A target minimum direct gap among crystals that contain arsenic

Among 15 crystals that contain arsenic, the aim is to find one with a minimum direct gap of 1.36 eV, within 0.08 eV, calculating one candidate at a time with SCAN in GPAW. The following table gives the known mean atomic mass of every candidate.

| candidate | structure | mean atomic mass (u) |
|---|---|---|
| GaAlAs2 | P2/m | 61.6 |
| AlInAsP | Pmm2 | 61.9 |
| Li3As | P6_3/mmc | 23.9 |
| K2Be2AsP | P-6m2 | 33.7 |
| K2Be2SbAs | P-6m2 | 48.8 |
| SrLiAs | P-6m2 | 56.5 |
| SrMg2As2 | P-3m1 | 57.2 |
| Al2SbAs | P3m1 | 62.7 |
| BaLiAs | P-6m2 | 73.1 |
| CaLiAs | P-6m2 | 40.6 |
| Ga3InAs4 | P-43m | 78.0 |
| GaInAsP | Pmm2 | 72.6 |
| B2SbAs | P-4m2 | 54.6 |
| KAsCO | R3m | 35.5 |
| NaSrAs | half-Heusler | 61.8 |

For crystals that contain arsenic, earlier results indicate that a higher mean atomic mass usually comes with a smaller minimum direct gap. The search uses this as a guide.

With BaLiAs as the first candidate, the result is 0.94 eV. To bring the value up, the next candidate is Al2SbAs, whose mean atomic mass is lower at 62.7 u. The result is 0.74 eV. Moving away from the target, the result for Al2SbAs runs against the rule of thumb, and mean atomic mass evidently is not all that counts. The search goes on. Next comes K2Be2SbAs, chosen for its lower mean atomic mass of 48.8 u because the last result was too low, and it yields 1.02 eV. According to a linear estimate from the last two results, the target lies at a mean atomic mass of about 31.9 u. Among those left, K2Be2AsP is nearest (33.7 u) and gives 1.38 eV. This crystal is therefore the one that was sought.